The question was at which strain along [0001] under uniaxial stress CdHgSeS (R3m) would have a volume per atom of 26.888 Å³, to within 0.010 Å³. Calculations with PBEsol in Quantum ESPRESSO were used to answer it. Runs were possible only at the settings 0, +0.8, +1.6 and +2.4 %, so the calculations were limited to these values.

At 0 %, the first calculation gave 26.811 Å³. At this point the value was too low. From physics, stretching a crystal usually gives it more volume. Following this, +0.8 % was run next and gave 26.892 Å³. This result was close enough to the target of 26.888 Å³, and the search was stopped after two runs. By interpolating between the runs, I estimated that exactly 26.888 Å³ would be reached at about +0.760 %.